Target: a mean nearest-neighbour distance of 1.738 Å ± 0.001 Å for LaC2 (I4/mmm). Parameter varied: pressure. Method: PBE, VASP. Only the settings 0, 2, 4, 6 and 8 GPa are available for the calculations.

First setting: 0 GPa. Result: 1.743 Å. The current result is too high. It is known that pressure usually brings the atoms closer together, so the search moves to 4 GPa, where the value is 1.733 Å. Drawing a straight line through the two latest results puts the target near 2.0 GPa, so the next run is at 2 GPa. It gives 1.738 Å. The result agrees with the target of 1.738 Å to within the tolerance, so the search is complete after three runs.